## Search among crystals that contain barium for a given band gap

The question is which of 12 crystals that contain barium has a band gap of 1.73 eV, within 0.20 eV. I calculate the band gap with r2SCAN in VASP, one candidate at a time. The table below lists the formation energy of each candidate from earlier calculations.

| candidate | structure | formation energy (eV/atom) |
|---|---|---|
| Ba3AsPS8 | P3m1 | -1.4071 |
| BaZnF4 | Cmc2_1 | -3.4248 |
| Ba2Sn3PbO9 | P4/mmm | -2.1934 |
| Ba2TiPbO6 | Pmm2 | -2.6766 |
| BaIr2B2 | I4/mmm | -0.6048 |
| BaTiO3 | I4/m | -3.2900 |
| Ba2HfRuO6 | Fm-3m | -2.9170 |
| Ba6AsPN2 | Fm-3m | -0.9084 |
| Ba2CuO3 | Immm | -2.2243 |
| Ba2TaBiO6 | P2_1/c | -2.6776 |
| Ba3SeS2 | P-3m1 | -2.4147 |
| BaCaHf2O6 | I-42m | -3.7013 |

Earlier results for crystals that contain barium show that those with a higher formation energy mostly have a smaller band gap. This relation guides the choice among the candidates.

For Ba6AsPN2, the first candidate, I get 0.23 eV. That is too low, so the next candidate should have a lower formation energy. I chose Ba3AsPS8, whose formation energy is -1.4071 eV/atom. It gives 1.73 eV. That is within tolerance of the target, so this is the crystal the search was for.